The question for this part of the work was which of 14 crystals of space group R3 that contain oxygen reaches a lattice parameter a of 5.0785 Å, within 0.0300 Å. We answered it with AM05 calculations in SIESTA 5.4.2, one candidate after another. The table below gives the mean atomic mass of each candidate, which was known before the search began.

| candidate | mean atomic mass (u) |
|---|---|
| Sc3GaO6 | 30.06 |
| Sc2RuBiO6 | 49.60 |
| Mg2GeSnO6 | 33.59 |
| LaScAlBiO6 | 51.58 |
| MgTiBi2O6 | 58.61 |
| MgHfBi2O6 | 71.67 |
| Mg2SiGeO6 | 24.53 |
| Fe2RuBiO6 | 51.77 |
| Li2BiAsO6 | 39.38 |
| YScAl2O6 | 28.38 |
| NaLiNb2O6 | 31.17 |
| Li2TiMoO6 | 25.37 |
| AlGa3O6 | 33.21 |
| Cd2SiSnO6 | 46.76 |

Among crystals of space group R3 that contain oxygen, a higher mean atomic mass has generally gone together with a larger lattice parameter a in earlier results, so the search was steered accordingly. The first candidate was YScAl2O6, whose lattice parameter a came out as 5.2070 Å. With the value above the target, we moved to Mg2SiGeO6, whose mean atomic mass of 24.53 u is lower, and found 4.9788 Å. A straight line through the last two results puts the target at a mean atomic mass of about 26.21 u. Of the remaining candidates, Li2TiMoO6 comes nearest with 25.37 u, and it gave 5.0758 Å. With this result the sought crystal had been found, and no further candidates were examined.